The biaxial strain in the (001) plane is adjusted until the Fermi velocity of AlRu (CsCl type) lies within 0.02 ×10⁵ m/s of 5.97 ×10⁵ m/s. Each run uses r2SCAN as implemented in the unnamed plane-wave code. Only the settings -3, -2, -1 and 0 % are accessible in the calculations.

The initial setting is 0 %. It gives 5.86 ×10⁵ m/s.

The first run was made at an extreme setting. Its result was too low. This left only the settings on one side as candidates. The next choice was -2 %, which gave 6.00 ×10⁵ m/s.

The target lies between the results at -2 % and 0 %. The next run is therefore at -1 %, between the two. It gives 5.92 ×10⁵ m/s.

The target of 5.97 ×10⁵ m/s is not reached within the tolerance by any available setting. It lies between the results for -2 % and -1 %, which are neighbours in the range. The result for -2 % is nearer, at 6.00 ×10⁵ m/s. A linear estimate puts the target at about -1.6 %.